We sought to identify which of 9 crystals of space group F222 has a Young's modulus of 200.6 GPa, to within 9.0 GPa, by calculating the Young's modulus of one candidate at a time with PET-OMat-S in UPET 0.3.1. For reference, the previously calculated formation energy of each candidate is given in the table.

```
candidate   formation energy (eV/atom)
ZrNbSi4                          -0.53
Mg2ZnCd2Ni                       -0.12
ZnCdAs4                          -0.06
ZnCdBi4                           0.12
TiNbGe4                          -0.39
TiTaSi4                          -0.52
TaNbSi4                          -0.51
TiNiSi4                          -0.21
ScNbSi4                          -0.45
```

For crystals of space group F222, previous calculations indicate that those with a higher formation energy mostly have a lower Young's modulus, and the next candidate was chosen on this basis.

The search started with ZrNbSi4, yielding 263.7 GPa. To lower the value, a candidate with a higher formation energy was selected. TiNbGe4, with -0.39 eV/atom, gave 205.2 GPa. As the value lies within the tolerance, this is the crystal sought, found after two runs.